The question addressed is which of 9 crystals that contain rhodium has a density of 9.014 g/cm³, within 0.100 g/cm³. The density is calculated one candidate at a time with PET-OMat-S in UPET 0.3.1.

For all candidates, the mean atomic mass is known in advance. The values are given in the following table.

| candidate | mean atomic mass (u) |
|---|---|
| V2CrRh5 (Imm2) | 84 |
| CrRh10W (Cm) | 105 |
| Al6Co2RhRu3 (Cmmm) | 57 |
| Fe2CoRh (P4/mmm) | 68 |
| Al4CoNi2Rh (Fmm2) | 48 |
| CuRh2 (I4/mcm) | 90 |
| CuRh (NiAs type) | 83 |
| Mn4RhIr3Si4 (Pm) | 84 |
| AlCuRh2 (Pmm2) | 74 |

Among crystals that contain rhodium, a higher mean atomic mass has mostly been found together with a higher density in earlier results. The choice of the next candidate is guided by this. A first calculation was made for CuRh, giving 10.479 g/cm³. That is too high, so the next candidate should have a lower mean atomic mass: Fe2CoRh, with a mean atomic mass of 68 u. It gives 9.044 g/cm³. This crystal is therefore taken to be the one sought, and the search is concluded after two runs.